### The density of crystals of three elements and the search for a prescribed value

One of 12 crystals of three elements with a density of 8.7 g/cm³, within a tolerance of 0.1 g/cm³, is sought. The candidates are calculated in turn with PET-OMat-S+D3(BJ), using UPET. Values of the mean atomic mass, known beforehand for every candidate, are collected in the following table.

| candidate | mean atomic mass (u) |
|---|---|
| B6PN5 (P-6m2) | 13.8 |
| Ca3Se2S (P-6m2) | 51.7 |
| ZnPS3 (C2/m) | 38.5 |
| ZnSnP2 (I-42d) | 61.5 |
| NbBiBr8 (C2/m) | 94.1 |
| WSeS (P3m1) | 98.3 |
| ScGaN2 (R-3m) | 35.7 |
| Al3InN4 (Cm) | 31.5 |
| Ga2SeS (P3m1) | 62.6 |
| Sc3AlN4 (C2/m) | 27.2 |
| GaIn4P5 (Cm) | 68.4 |
| Cd7Se2S5 (R3m) | 78.9 |

For crystals of three elements, a higher mean atomic mass has mostly been found to go with a higher density in earlier results, and the choice of the next candidate is guided accordingly.

The search begins with Cd7Se2S5, and its density is found to be 5.0 g/cm³. The value is too low. The next candidate is therefore WSeS, whose mean atomic mass is higher, at 98.3 u, and for which 8.7 g/cm³ is obtained. The target of 8.7 g/cm³ is met within the tolerance, and the search among the crystals ends here.